Biaxial strain in the (001) plane as a handle on the volume per atom of Cr2FeSe2S2 (C2/m)

At which biaxial strain in the (001) plane does the volume per atom of Cr2FeSe2S2 (C2/m) come to 17.436 Å³, within 0.040 Å³? Calculations with MACE-MPA-0 in MACE 0.3.16 answer this. The settings that can be run are -1.6, -0.8, 0, +0.8 and +1.6 %, and nothing in between.

At +0.8 %, the first run gives 18.030 Å³. So far the result is too high, and it is known that stretching a crystal usually gives it more volume. The search therefore continues with -0.8 % and obtains 17.624 Å³. A straight line through the last two runs reaches the target at about -1.54 %. The nearest available setting is -1.6 %, which gives 17.416 Å³. That is close enough to 17.436 Å³: -1.6 % gives 17.416 Å³, and three runs were needed.